Objective: find the pressure at which the phonon-limited hole mobility at 300 K of Mg2Si (antifluorite) reaches 172.47 cm²/(V s) within 0.80 cm²/(V s). Each run is a PBEsol calculation in Quantum ESPRESSO. Mobilities combine HSE06 bands (VASP) with GGA electron–phonon couplings (Quantum ESPRESSO). Runs are available only at the following settings: 0, 1.5, 3 and 4.5 GPa.

Starting at 1.5 GPa, the result is 163.41 cm²/(V s). Result too low. To establish the direction, the next run is at 4.5 GPa: 174.79 cm²/(V s). With the target between the values at 1.5 GPa and 4.5 GPa, the setting 3 GPa is tried. It gives 172.89 cm²/(V s). This value lies within the tolerance around the target of 172.47 cm²/(V s), so the search stops here. Interpolating between the calculated points, 172.47 cm²/(V s) corresponds to a setting of about 2.93 GPa.